Search across 9 crystals that contain magnesium. Target effective hole mass: 0.60 mₑ ± 0.04 mₑ. Each candidate is run with PBE+D3(BJ) in CP2K 2026.2.

For each candidate, band gap is already known from earlier calculations:

| candidate | band gap (eV) |
|---|---|
| MgI2 (CdI2 type) | 3.388 |
| Mg2SnSe3 (Immm) | 0.450 |
| MgGeAs2 (I-42d) | 0.625 |
| CaMg2Cl6 (C2/m) | 5.089 |
| MgZn2CdTe4 (Cm) | 1.096 |
| MgZn4Se4S (Imm2) | 1.482 |
| MgCdSn2O6 (R3) | 1.471 |
| MgHgS2 (P-4m2) | 1.085 |
| Mg2SnS3 (Immm) | 0.796 |

For crystals that contain magnesium, a larger band gap has mostly gone with a larger effective hole mass in earlier results. That trend steers the selection.

MgGeAs2 is run first and gives 0.12 mₑ.

This lies below the target. A crystal with a larger band gap is tried next: MgZn4Se4S, at 1.482 eV. The result is 0.30 mₑ.

From a linear estimate, the target lies at a band gap of about 2.910 eV. MgI2 has 3.388 eV and yields 0.61 mₑ.

Match found after three runs: this is the crystal that was sought.